Which of 12 crystals that contain titanium has an effective electron mass of 1.18 mₑ, within 0.06 mₑ? We calculate the effective electron mass of one candidate at a time with LDA in VASP. From earlier calculations, the minimum direct gap of each candidate is known. The values are as follows.

<table>
<tr><th>candidate</th><th>structure</th><th>minimum direct gap (eV)</th></tr>
<tr><td>TiO2</td><td>C2/m</td><td>2.98</td></tr>
<tr><td>SrTi2PbO6</td><td>P4/mmm</td><td>2.02</td></tr>
<tr><td>KTi2AlO6</td><td>Amm2</td><td>3.15</td></tr>
<tr><td>TiPtSn</td><td>half-Heusler</td><td>1.55</td></tr>
<tr><td>KLaTi2O6</td><td>Pmm2</td><td>1.99</td></tr>
<tr><td>Ba2TiSnO6</td><td>Pmm2</td><td>2.60</td></tr>
<tr><td>Ba2LiLaTi4O12</td><td>I4/mmm</td><td>1.87</td></tr>
<tr><td>TiGeC2</td><td>P6_3mc</td><td>1.21</td></tr>
<tr><td>BaSrHfTiO6</td><td>Pmm2</td><td>2.53</td></tr>
<tr><td>TiZnTeO6</td><td>Cm</td><td>2.02</td></tr>
<tr><td>Ti2SnPb3O9</td><td>Cm</td><td>2.51</td></tr>
<tr><td>TiSnS4</td><td>I-4</td><td>1.11</td></tr>
</table>

Earlier results for crystals that contain titanium show that those with a larger minimum direct gap mostly have a larger effective electron mass as well. This trend guides the choice of candidates.

For SrTi2PbO6, the first candidate, the calculation returns 0.58 mₑ. That is too low, so we pick a crystal with a larger minimum direct gap: Ba2TiSnO6, with 2.60 eV. It gives 1.15 mₑ. With that, the search finds its crystal and ends.